### Adjustment of the lattice parameter a of Ba3WS6 (Fm-3m) by pressure

At which pressure does the lattice parameter a of Ba3WS6 (Fm-3m) come to 10.2929 Å, to within 0.0100 Å? Calculations with r2SCAN in VASP 6.6.1 are used to answer this. Calculations are available only at the following settings: 0, 1.5, 3 and 4.5 GPa.

The initial setting is 0 GPa, and the corresponding result is 10.5127 Å.

So far the result is too high. It is known that pressure usually shortens the lattice parameters. The search therefore moves to 1.5 GPa, which yields 10.4194 Å.

A straight line through the last two runs reaches the target at about 3.5 GPa. The nearest available setting is 3 GPa, which gives 10.3363 Å.

Although the last step brought the value closer to the target, it was insufficient, and a run at 4.5 GPa, further along, follows. It yields 10.2619 Å.

Although the target of 10.2929 Å lies between the results for 3 GPa and 4.5 GPa, two adjacent settings, neither result is within the tolerance, and no further setting remains. Of the two, 4.5 GPa is closer, with 10.2619 Å. A linear estimate places the target at about 3.9 GPa.

For reference, all runs are summarised below in chronological order.

```
pressure (GPa)    a (Å)
0               10.5127
1.5             10.4194
3               10.3363
4.5             10.2619
```